The aim is the biaxial strain in the (100) plane at which AlFe2B2 (Cmmm) has a strain normal to the plane of 0.8 % (tolerance 0.1 %). Runs were done with SevenNet-l3i5 in SevenNet 0.13.0. Only -1, -0.5, +0.5 and +1 % can be run, and nothing in between.

A first run at -0.5 % yields 0.6 %.

The value so far is too low. Since a crystal that is stretched in a plane usually gets thinner across it, the next setting to try is -1 %, which gives 1.2 %. No setting hits the target. -1 % and -0.5 % are neighbours and bracket 0.8 %, but neither result is within the tolerance. The closest is -0.5 %, at 0.6 %. Linear interpolation between the two puts the target at about -0.67 %.